Tuning the minimum optical phonon frequency of GeSnO4 (P2_1/c) by biaxial strain in the (001) plane

Aim: find the biaxial strain in the (001) plane at which GeSnO4 (P2_1/c) has a minimum optical phonon frequency of 34 cm⁻¹, within 2 cm⁻¹. The runs use PBEsol in the unnamed code. Runs can only be done at -1.6, -0.8, 0, +0.8 and +1.6 %. Nothing in between is available.

At +0.8 % the calculation returns 58 cm⁻¹. Too high so far. A second run at +1.6 % is needed to see which way to move. Result: 65 cm⁻¹.

Drawing a straight line through the last two points puts the target near −1.94 %. We run the nearest available setting, −1.6 %, and get 34 cm⁻¹. This meets the target of 34 cm⁻¹ to within the tolerance, and the search ends.